This section searches 13 crystals of space group Fm-3m for a density of 4.551 g/cm³, with a tolerance of 0.500 g/cm³. The calculations use PBE in VASP and proceed candidate by candidate.

We know the mean atomic mass of all candidates beforehand. It is given in the table.

| candidate | mean atomic mass (u) |
|---|---|
| B3C | 11 |
| Li3SiS6 | 24 |
| Li6NbBe2 | 17 |
| NaAu7 | 175 |
| TmI4 | 135 |
| TiTa7 | 164 |
| Nb3C | 73 |
| Na3H8 | 7 |
| La2RuP6 | 63 |
| Bi3S | 165 |
| NbRu3 | 99 |
| PdSb3 | 118 |
| La3N | 108 |

In earlier results for crystals of space group Fm-3m, the mean atomic mass and the density mostly rise together, so a higher mean atomic mass points to a higher density. This rule informs the choice. A first calculation for Li6NbBe2 gives a density of 1.798 g/cm³. The next candidate, La2RuP6, has a higher mean atomic mass of 63 u, since the last result was too low. It gives 5.623 g/cm³. This is too high, so a crystal with a lower mean atomic mass comes next. It is Li3SiS6, with a mean atomic mass of 24 u, and it gives 2.027 g/cm³. The search ends without a match. On the results so far and the rule that guided the search, the wanted crystal should have a mean atomic mass between 24 u and 63 u. None of the untried candidates lies in that range. The closest result was that of La2RuP6, at 5.623 g/cm³.